Which of 10 crystals of two elements has an effective electron mass of 0.51 mₑ, within 0.02 mₑ? We calculated the effective electron mass for one candidate at a time with LDA in GPAW. The crystal structures had been relaxed beforehand with PBEsol. For each candidate, the minimum direct gap from earlier calculations is as follows:

\begin{tabular}{lr}
\hline
candidate & minimum direct gap (eV) \\
\hline
SiO2 (P3\_221) & 6.024 \\
GeO2 (P3\_221) & 3.370 \\
SnO2 (I4\_1/amd) & 1.827 \\
SiO2 (Fddd) & 5.480 \\
TlCl (rock salt) & 2.041 \\
CdS (wurtzite) & 0.949 \\
BeF2 (P3\_121) & 8.139 \\
CdSe (wurtzite) & 0.409 \\
NaS (P-62m) & 1.615 \\
MgS (P6\_3mc) & 3.210 \\
\hline
\end{tabular}

Among earlier results for crystals of two elements, those with a larger minimum direct gap mostly have a larger effective electron mass, which guides the choice here. The search starts with GeO2, giving 0.40 mₑ. The result is below the target, so we moved to SiO2 (Fddd), whose minimum direct gap is larger at 5.480 eV. It gives 0.52 mₑ. This is the crystal sought, so the search ends here.